At which strain along [100] under uniaxial stress does the transverse strain of YAl2Ga4InN8 (Pm) hit 0.694 %, within 0.070 %? We find out by running PBEsol calculations in VASP. The choice is restricted to the settings we can actually run, which are -2.4, -1.2, +1.2 and +2.4 %.

The first run, at +1.2 %, gives -0.348 %. So far the result is too low. We know that a crystal that is stretched in one direction usually shrinks across it, so that points to -2.4 % as the next setting. It gives 0.716 %. Close enough to the target of 0.694 %, so we are done after two runs.